For VWC2 (Pmm2), we look for the biaxial strain in the (001) plane that brings the density of states near the Fermi level to 0.631 states/eV per atom, allowing a deviation of 0.007 states/eV per atom, and we do so by running r2SCAN calculations in GPAW. Here the choice is limited: a run can be performed at -4.5, -3, -1.5 and 0 %, and at no other setting.

The search opens with a run at 0 %, which gives 0.728 states/eV per atom. A value that is too high at an end of the range tells us which way to go, since settings exist on one side only. The next step is -1.5 %, and this run gives 0.684 states/eV per atom. The straight line through the two most recent runs crosses the target at about -3.3 %. Taking the closest available setting, -3 %, we find 0.632 states/eV per atom. This meets the target of 0.631 states/eV per atom within the tolerance, which brings the search to an end.